Objective: identify which of 14 crystals that contain arsenic has a minimum direct gap of 1.19 eV, within 0.07 eV. The minimum direct gap is calculated for one candidate at a time with HSE03 in VASP 6.6.1. Structural relaxation was performed separately, with PBE. The mean atomic mass of each candidate is already known and is listed below.

\begin{tabular}{lrr}
\hline
candidate & structure & mean atomic mass (u) \\
\hline
Al4As3P & Cm & 45.46 \\
Al3As2P & P3m1 & 43.63 \\
AlGa5As6 & Cm & 68.76 \\
Al3SbAsP & Imm2 & 51.43 \\
BeSnAs2 & R3m & 69.39 \\
GaInAsP & Pmm2 & 72.61 \\
NaMgAs & P4/nmm & 40.74 \\
GaAs & wurtzite & 72.32 \\
In2AsP & R3m & 83.88 \\
In4As3P & Cm & 89.38 \\
Al2GaAsP2 & P3m1 & 43.43 \\
Ga4As3P & Cm & 66.83 \\
AlBAs2 & P3m1 & 46.91 \\
BeSiAs2 & R3m & 46.74 \\
\hline
\end{tabular}

Selection rule, valid for crystals that contain arsenic: a higher mean atomic mass mostly indicates a smaller minimum direct gap, according to earlier results.

Run 1, In2AsP: 0.47 eV.

Since the value falls short of the target, the search moves to a lower mean atomic mass. AlGa5As6, at 68.76 u, gives 1.03 eV.

Linear estimate: target at mean atomic mass ≈ 64.44 u. Nearest remaining candidate: Ga4As3P, mean atomic mass 66.83 u. Result: 1.18 eV.

The value lies within the tolerance around the target of 1.19 eV, so this crystal is the one sought.